Using PBE+D3(BJ) in GPAW, we looked for the biaxial strain in the (0001) plane at which the volume per atom of GeSeS (P3m1) equals 20.146 Å³ to within 0.030 Å³. Runs are only possible at the following settings: -2.4, -1.6, -0.8 and 0 %.

At 0 %, the first calculation yields 20.677 Å³. Our current value is too high. Physics points the way here: stretching a crystal usually gives it more volume. Following that, we moved to -0.8 % and obtained 20.492 Å³. Fitting a straight line through the two most recent results gives about -2.30 %, and the nearest setting, -2.4 %, yields 20.148 Å³. That is close enough to the target of 20.146 Å³, and no further runs are needed.